This page records a search for the share of Si replaced by B at which the lattice parameter c of Si3C (Imm2) comes to 6.0608 Å, with a tolerance of 0.0030 Å. All runs use r2SCAN in the unnamed code. The set of possible runs is fixed: 0, 1.85, 3.33 and 8.33 %.

We start at 1.85 %, which gives 6.0476 Å.

The value is too low, but one run alone does not tell us which way to move. A second run at 0 % gives 6.0599 Å.

That is close enough to the target of 6.0608 Å, and the search stops after two runs.